Which crystal has a band gap of 4.678 eV, within 0.100 eV? There are 9 crystals that contain aluminium to choose from. We calculate the band gap for one at a time, with PBEsol+D3(BJ) in GPAW. Before these calculations, the structures had been relaxed with PBEsol. The mean atomic mass of each candidate is already known. It is listed below.

```
candidate    structure  mean atomic mass (u)
Al3GaB2Sb6        P31m                 75.24
Al2GaInN4           Pm                 36.82
AlGa2In2As5         C2                 77.07
AlGaInN3          Imm2                 42.26
Al3InO6             Cm                 29.18
AlInS3             R3c                 47.60
AlIn3As2P2          Cm                 72.90
LiAlO2        P4_12_12                 16.48
Mg2AlGa3O8        R-3m                 29.48
```

Earlier results for crystals that contain aluminium show that those with a higher mean atomic mass mostly have a smaller band gap. We use this to choose the next candidate.

1. We start with Al2GaInN4. The result is 1.838 eV.
2. The result lies below the target. So we turn to Al3InO6, which has a lower mean atomic mass of 29.18 u. Its value is 3.159 eV.
3. A linear estimate from the last two results gives a mean atomic mass of about 20.39 u. Among the crystals left, LiAlO2 is nearest, at 16.48 u. There we get 4.643 eV.

Done. LiAlO2 gives 4.643 eV, which meets the target of 4.678 eV.